For SrCuO2 (Cmcm), the pressure is sought at which the lattice parameter c equals 3.795 Å to within 0.006 Å. The runs use PET-MAD-S 1.6 in UPET 0.3.1. Calculations can be done at 0, 5, 10, 15 and 20 GPa and at no other setting.

The first value, obtained at 0 GPa, is 3.925 Å. It is known that pressure usually shortens the lattice parameters. With the current value too high, the search continues at 10 GPa, which yields 3.844 Å. By a linear estimate from the last two runs, the target lies at about 16.0 GPa. The next run is at 15 GPa, the nearest available setting, and gives 3.818 Å. The last two runs, joined by a straight line, point to about 19.4 GPa. At 20 GPa, the nearest setting available, the result is 3.797 Å. This is within the tolerance, and the search ends.

Every run described above is included in the table below, which keeps the order in which the runs were made.

```
pressure (GPa),c (Å)
0,3.925
10,3.844
15,3.818
20,3.797
```